Finding the strain along [001] under uniaxial stress that gives Zr2CN (P4/mmm) a chosen uniaxial stress

In this example we search for a value of the strain along [001] under uniaxial stress. At that value, the uniaxial stress of Zr2CN (P4/mmm) should be 7.075 GPa, give or take 1.000 GPa. We use MACE-MPA-0 in MACE for every run. Keep in mind that only a few settings are available. They are -3, -1.5, +1.5 and +3 %.

First we try +3 %. We obtain 12.359 GPa. The current value is too high. Here the physics helps, since more stretching needs more tensile stress. The next setting is therefore +1.5 %. It gives 6.695 GPa. We have hit the target within the tolerance. The search is over.